Here the aim is to adjust the pressure until the lattice parameter b of AlB3N4 (Pmm2) comes within 0.0300 Å of 6.1148 Å. Each run is a calculation with PBE+D3(BJ) in VASP 6.6.1. The available settings are limited to 0, 1, 2, 3 and 4 GPa, and the answer must be sought among these.

At 0 GPa, the calculated value is 6.6431 Å.
Our result is too high, and we use what is known to decide the next step. As pressure usually shortens the lattice parameters, the appropriate setting is 1 GPa. With it we obtain 6.4520 Å.
If we draw a straight line through the last two runs, it meets the target at roughly 2.8 GPa. We therefore take the nearest available setting, 3 GPa, and obtain 6.1943 Å.
Assuming a straight line through the two most recent points, we expect the target at about 3.6 GPa. The run at 4 GPa, the nearest available setting, gives 6.0979 Å.
This is within the tolerance of the target, so the search ends here after four runs.